The question here is at which thickness of a film with (110) faces the ionisation energy of MgVO3 (Cmcm) reaches 4.132 eV, within 0.007 eV. I answered it with LDA calculations in GPAW 26.7.0. The crystal structures were relaxed beforehand with a different method, HSE06. I should say that runs are possible at 4.7, 9.3, 14 and 18.6 Å and at nothing in between.

At 14 Å, the first calculation gave 4.118 eV. That is too low, and from one run alone it isn't clear which way to go, so the second run was at 9.3 Å. It gave 4.135 eV. This result is close enough to 4.132 eV, so no further runs are needed. The search took two runs in total.